We look for a maximum zone-centre phonon frequency without LO shift of 253.6 cm⁻¹, within 5.0 cm⁻¹, among 12 crystals of space group F-43m that contain platinum. One crystal is calculated at a time. The method is MACE-MPA-0, and the program is MACE.

The following values of the volume per atom were calculated earlier. There is one per candidate.

```
candidate,volume per atom (Å³)
Ag2PtSn,18.280
MnAgPtPb,18.565
AuPdPtSn,17.570
GaInAgPt,18.311
GaFe2Pt,13.571
GaNiPtRe,14.299
NbAlCuPt,15.219
TaAlCuPt,14.982
GaCdAgPt,17.352
LiMgPtSn,17.078
Fe2PtPb,16.322
ScGaAgPt,17.106
```

The choice of candidate relies on earlier results for crystals of space group F-43m that contain platinum. In those results, the maximum zone-centre phonon frequency without LO shift is mostly lower where the volume per atom is larger. First, Ag2PtSn is calculated. It gives 134.4 cm⁻¹. The value is too low. The next crystal, TaAlCuPt, has a smaller volume per atom of 14.982 Å³. The result is 257.6 cm⁻¹. This matches the target of 253.6 cm⁻¹ within the tolerance. The search ends with this crystal.